The search runs over 14 crystals of two elements. The target Young's modulus is 79.34 GPa, within 10.00 GPa. One candidate at a time gets a PET-OMAD-S calculation in UPET 0.3.1.

Here is the volume per atom of each candidate. We know these from earlier calculations.

| candidate | structure | volume per atom (Å³) |
|---|---|---|
| AlOs | CsCl type | 13.4 |
| NaGe2 | CdI2 type | 23.4 |
| Ba2Si | Pnma | 36.2 |
| Sr2Ca | C2/c | 47.8 |
| Si3Ge11 | Cm | 22.1 |
| Si3C5 | P-43m | 9.1 |
| NbSi | Cmmm | 15.5 |
| ScOs2 | P6_3/mmc | 16.3 |
| RbCl | CsCl type | 29.4 |
| Ta2S5 | I4/mmm | 33.3 |
| Nb7V | P2/m | 17.0 |
| NbW3 | P2/m | 16.1 |
| Ge7Sn | P-43m | 24.2 |
| B2Te5 | I4/m | 25.4 |

For crystals of two elements, a larger volume per atom mostly goes with a lower Young's modulus. That is what earlier results show. So it guides which candidate we pick.

1. We calculate NbSi first and get 176.52 GPa.
2. Above target. We go to Si3Ge11, with its larger volume per atom of 22.1 Å³, and get 105.17 GPa.
3. Use the last two results for a linear estimate. It gives a volume per atom near 24.5 Å³. The best match left is Ge7Sn, at 24.2 Å³, which gives 85.03 GPa.

That result falls inside the tolerance. The search ends here with this crystal, after three runs.